Task: among 10 crystals of space group Cm, find one with a band gap of 0.531 eV, within 0.100 eV. I compute one candidate at a time, using PBEsol in GPAW 26.7.0. The geometries come from an earlier LDA relaxation. I already have the mean atomic mass for each candidate. It is listed here:

```
candidate,mean atomic mass (u)
Ga2Cd3GeO8,48.4
TiZnWO6,43.7
Cr3Ag3Te3Se2S,87.7
Y2HfSiO7,45.1
Al3B5N8,15.4
AlGaInAs3,72.7
Ge2Sb2Se5,87.1
AlGa2InAs4,72.6
Ga3AlAs4,67.0
MgZn2O3,33.8
```

My choice follows earlier results for crystals of space group Cm, in which the band gap is mostly smaller where the mean atomic mass is higher.

Starting with Al3B5N8: 1.698 eV.

That is above the target. Next is MgZn2O3, with a higher mean atomic mass of 33.8 u. Result: 1.432 eV.

Too high. Moving to a higher mean atomic mass, the next choice is Ga2Cd3GeO8 (48.4 u), which yields 0.465 eV.

The search ends with Ga2Cd3GeO8: 0.465 eV.